At which biaxial strain in the (001) plane does the minimum optical phonon frequency of TaAlCoRu (P4mm) come to 139.1 cm⁻¹, within 0.6 cm⁻¹? PBEsol calculations in the unnamed plane-wave code were used to find out. No runs could be made outside the settings -0.75, 0, +0.75 and +1.5 %.

The first run, at 0 %, gave 142.8 cm⁻¹. The first value was above the target. A probe at +0.75 % was made next and yielded 139.0 cm⁻¹.

This satisfied the target value, 139.1 cm⁻¹, within the tolerance. The search was stopped after two runs. An interpolation between the runs put exactly 139.1 cm⁻¹ at approximately +0.730 %.